Using VASP and PBEsol, we sought the biaxial strain in the (0001) plane at which the band gap of CaMgTe2 (P3m1) comes to 2.172 eV, with a tolerance of 0.020 eV. The possible settings are 0, +1.2, +2.4 and +3.6 %, and no others.

A first calculation at +2.4 % yields 2.001 eV. This falls short of the target, but a single run cannot show the direction. At +1.2 %, the second run yields 2.165 eV. The target, 2.172 eV, is met within tolerance, and the search ends.